Calculations with PBEsol in Quantum ESPRESSO are used to find the thickness of a film with (100) faces at which the electron affinity of SnO2 (P4_2/mnm) is 6.218 eV, within 0.020 eV. Only the settings 4.8, 7.2, 9.5 and 11.9 Å are accessible to the calculations.

Starting at 7.2 Å, the calculation returns 6.359 eV. As the result is too high and its dependence on the setting is not yet known, a second run follows at 9.5 Å, which yields 6.486 eV. The value moved away from the target. Reversing direction, the run at 4.8 Å gives 6.220 eV. The result is within the tolerance, so the search is complete after three runs.